**Finding a target density among crystals that contain copper**

The target is a density of 5.7 g/cm³, with a tolerance of 0.1 g/cm³. The candidates are 15 crystals that contain copper. The density comes from PBE+U calculations in VASP, one crystal at a time.

Each candidate is listed below with its mean atomic mass, which is already known.

```
candidate       structure  mean atomic mass (u)
GaCuS2               P3m1                    49
LuYCu2            Heusler                    98
Al4CdCuO8           F-43m                    29
CuS              P4_2/mmc                    48
CsRbHf2Cu2N4        I-42m                    76
InCuSeS                Cc                    72
Cu2S                Pn-3m                    53
GaInCu2O4           P-3m1                    47
Cu2Ag2SO             Cmm2                    65
Sc2InCuO4           P-6m2                    42
CsHfCuN2            P-4m2                    81
NaLi2Cu3Cl6          P31m                    37
CuCl          zinc blende                    49
Cu4SO               P-43m                    50
Cu2O                Pn-3m                    48
```

Earlier results for crystals that contain copper show that a higher mean atomic mass mostly goes with a higher density. This guides the choice of candidates.

The first run is for CsHfCuN2. Its density is 6.7 g/cm³. Above the target. The search turns to Cu2Ag2SO, whose mean atomic mass is 65 u, a lower value. Its result is 5.7 g/cm³. This crystal is the match. The search took two runs.